Identifying a crystal with a prescribed density among crystals of space group Fmm2

To find a crystal among 11 crystals of space group Fmm2 whose density equals 4.62 g/cm³ within 0.10 g/cm³, we calculated the density candidate by candidate using PET-OMAD-S in UPET.

Each candidate's mean atomic mass was known beforehand and is given in the table below.

| candidate | mean atomic mass (u) |
|---|---|
| Na3As2PBr2 | 51 |
| Si3Sn | 51 |
| Cs2Ag2Br3Cl3 | 83 |
| Cs2Au2Br3Cl3 | 101 |
| Si3C | 24 |
| Cs2Zr2Au2PN3 | 92 |
| CuAg2SbSe4 | 90 |
| In8Sb7As | 115 |
| SiGe2Sn2Pb3 | 129 |
| Cs2TeBr3Cl3 | 82 |
| SiGe2Sn | 73 |

Earlier results for crystals of space group Fmm2 link a higher mean atomic mass to a higher density in most cases, and this tendency served as a guide in choosing among them. We began with Na3As2PBr2, for which the calculation yields 2.92 g/cm³. This is below the target, so we turned to a crystal with a higher mean atomic mass, namely CuAg2SbSe4 (90 u), which gives 5.95 g/cm³. Going by a linear estimate through the last two results, the target lies at a mean atomic mass near 73 u. Among the remaining crystals, SiGe2Sn is closest with 73 u, and it gives 4.63 g/cm³. The crystal thus meets the target of 4.62 g/cm³ within the tolerance and is the one the search was aimed at.